### Screening crystals that contain aluminium for a wanted net spin moment per atom

Goal: among 9 crystals that contain aluminium, find one with a net spin moment per atom of 0.18 μB (tolerance 0.03 μB). Each candidate is calculated separately in the unnamed plane-wave code at the r2SCAN level. All calculations start from structures relaxed with PBEsol. Each candidate already has a calculated density of states near the Fermi level. These are:

| candidate | DOS within 0.2 eV of the Fermi level (states/eV per atom) |
|---|---|
| AlCo3Ni4 (P2/m) | 0.876 |
| Al2Co6C (P4/mmm) | 0.614 |
| Sc2AlFeO6 (Fm-3m) | 0.337 |
| AlCo2Cu (C2/c) | 0.537 |
| Al4CoNi3 (Im-3m) | 0.350 |
| Ce2AlFeO6 (Fm-3m) | 0.745 |
| RbAlCuN2 (P-4m2) | 0.132 |
| Al2CoCu (P4/mmm) | 0.267 |
| Al2Co3Pt3 (Fmmm) | 0.481 |

Guide for the choice: in earlier results for crystals that contain aluminium, density of states near the Fermi level and net spin moment per atom mostly rise together. First candidate: Sc2AlFeO6, with a net spin moment per atom of 0.10 μB. The result is below target. Next comes Al4CoNi3, whose density of states near the Fermi level is higher at 0.350 states/eV per atom, and it gives 0.19 μB. Close enough to 0.18 μB, so this crystal is the answer. Stopped after two runs.